I looked for the pressure at which Ca3TiAs2C (P-6m2) has a volume per atom of 22.793 Å³, allowing 0.060 Å³ either way, using SevenNet-l3i5 in SevenNet. As it stands, we can compute results at 0, 1, 2 and 4 GPa and at no other settings.

A first run at 1 GPa gave a value of 22.477 Å³. It is known that pressure lowers the volume per atom. As the value was too low, the next run used 0 GPa, and the result was 22.820 Å³. With this result the target is met within the tolerance, after two runs.